BaAl2Te4 (I422): electron affinity against thickness of a film with (100) faces

At which thickness of a film with (100) faces does the electron affinity of BaAl2Te4 (I422) come to 3.74 eV? The answer is found by calculations with PBEsol in VASP 6.6.1. A deviation of up to 0.03 eV is accepted. Runs are possible only at the following settings: 4.2, 8.5, 12.7 and 16.9 Å.

The first run is at 4.2 Å. It gives 3.21 eV.
With 8.5 Å, the second run gives 3.44 eV. It is chosen because the first run, made at the end of the range, gave a value that is too low. Only one side of the range was left to search.
The last step fell short. The search continues past it, at 12.7 Å. The calculation gives 3.61 eV.
The direction was right, but the step was too small. A run at 16.9 Å, further along, follows. The result is 3.72 eV.
The result matches the target of 3.74 eV within the tolerance. No further runs are needed.